**Searching among films with (100) faces for a given ionisation energy**

We look among 10 films with (100) faces for one with an ionisation energy of 6.3 eV, within 0.1 eV. The candidates are calculated one after the other with PBE, using GPAW. All structures had first been relaxed with r2SCAN, and the calculations were then done on them. For each candidate, the band gap is already known from previous calculations. These values are collected below.

| candidate | crystal structure | film | band gap (eV) |
|---|---|---|---|
| ZnCd2Te3(100) | Imm2 | 6.7 Å | 1.65 |
| RbO(100) | Immm | 12.5 Å | 0.91 |
| Pb2SeS(100) | P4/nmm | 8.6 Å | 1.14 |
| SrBiIO2(100) | Cmcm | 11.7 Å | 1.47 |
| ScTaO4(100) | I-4m2 | 5.9 Å | 2.12 |
| In3As2N(100) | I-4m2 | 4.1 Å | 0.30 |
| Si2Ge(100) | Imm2 | 7.8 Å, H-capped | 1.28 |
| SiGeO4(100) | P2_1 | 13.0 Å | 1.38 |
| CdHgS2(100) | Pmn2_1 | 8.5 Å | 1.41 |
| SnO2(100) | Pbcn | 4.7 Å | 1.40 |

Within films with (100) faces, earlier calculations suggest that a larger band gap usually comes with a higher ionisation energy. That tendency guides which candidate is tried next.

Starting with SrBiIO2(100), we obtain an ionisation energy of 5.8 eV. Since the value falls short of the target, the next candidate should have a larger band gap. This is ZnCd2Te3(100), at 1.65 eV, which yields 5.2 eV. With ZnCd2Te3(100) the value moved in the wrong direction, which shows that band gap does not decide everything. The search continues. As the result lies below the target, the next choice is ScTaO4(100), with a larger band gap of 2.12 eV. It gives 6.3 eV. The result fits the target, so this is the crystal in question. In all, three runs were made.